## Screening films that contain rhodium by density of states near the Fermi level

The target is a density of states near the Fermi level of 0.81 states/eV per atom, within 0.03 states/eV per atom, and the candidates are 10 films that contain rhodium. Calculations with PBE in VASP 6.6.1 are run for one of them at a time. For each candidate the mean nearest-neighbour distance is known from earlier calculations, and the values are as follows.

```
candidate       crystal structure                    film  mean nearest-neighbour distance (Å)
FeRh(110)               CsCl type                   4.3 Å                                 2.52
HfRh3(111)             Cu3Au type                   9.1 Å                                 2.70
Al2PtRh(110)               P4/mmm                   6.6 Å                                 2.58
RhRu2(10-10)            CdI2 type                  11.7 Å                                 2.61
RhO2(001)                  rutile                   9.3 Å                                 1.92
Al4CoRh(11-20)               R-3m                   6.1 Å                                 2.42
RhRu(0001)                      –  9 Å, Rh at the surface                                 2.63
PtRhO4(010)                  Cmmm                   6.5 Å                                 1.98
RhIrO4(010)                  Cmmm                   6.4 Å                                 1.97
Cu2Rh(001)                 I4/mmm                  21.8 Å                                 2.58
```

Among films that contain rhodium, a larger mean nearest-neighbour distance has mostly gone with a higher density of states near the Fermi level in earlier results. We use this to decide which candidate to try.

The search begins with RhIrO4(010), whose density of states near the Fermi level turns out to be 0.68 states/eV per atom. The result falls short of the target. Next comes PtRhO4(010), with a larger mean nearest-neighbour distance of 1.98 Å, and it gives 0.70 states/eV per atom. The value falls short, so we go to Al4CoRh(11-20), whose mean nearest-neighbour distance of 2.42 Å is larger. We obtain 0.60 states/eV per atom. The result for Al4CoRh(11-20) moved away from the target, against the rule of thumb, so the mean nearest-neighbour distance is not all that counts. We continue with the search. We are below the target, so we move to a larger mean nearest-neighbour distance and take RhRu(0001) (2.63 Å). The result is 1.25 states/eV per atom. The straight line through the two most recent results meets the target at a mean nearest-neighbour distance near 2.49 Å. So FeRh(110) is next, at 2.52 Å, and it gives 0.81 states/eV per atom. That matches the target of 0.81 states/eV per atom, so this crystal is the one sought.